# Screening crystals that contain aluminium by effective hole mass

Target: an effective hole mass of 0.711 mₑ, within 0.020 mₑ. Candidates: 13 crystals that contain aluminium. Each is calculated with LDA in CP2K 2026.2, one at a time. Earlier calculations give the minimum direct gap for each candidate. These values are listed below.

```
candidate           minimum direct gap (eV)
Al3Ga4N7 (R3m)                          2.6
YAlO3 (Imma)                            4.3
Sc2AlN3 (Immm)                          1.4
AlGa2In2P5 (R3m)                        0.8
AlGa2In3Se3S3 (Cm)                      0.6
Al6AsP5 (C222)                          1.4
Al5BiSb4 (R3m)                          1.2
AlIn2N3 (Immm)                          0.9
AlIn6P7 (I-4m2)                         0.8
Al2CdS4 (spinel)                        2.5
MgAlGa3CdSe8 (R3m)                      0.6
Al8As5P3 (Amm2)                         1.4
Al4Ga2As4PN (C222)                      0.4
```

Earlier data on crystals that contain aluminium show a trend. A larger minimum direct gap mostly comes with a larger effective hole mass.

1. First candidate: AlIn2N3. Result: 0.507 mₑ.
2. The result falls short of the target. We move to Sc2AlN3, with a larger minimum direct gap of 1.4 eV, and get 0.394 mₑ.
3. The result for Sc2AlN3 moved away from the target, against the rule of thumb. The minimum direct gap is not all that counts. The search continues. To bring the value up, a crystal with a larger minimum direct gap is chosen. This is Al3Ga4N7 (2.6 eV), which gives 0.705 mₑ.

This meets the target of 0.711 mₑ. The search ends here.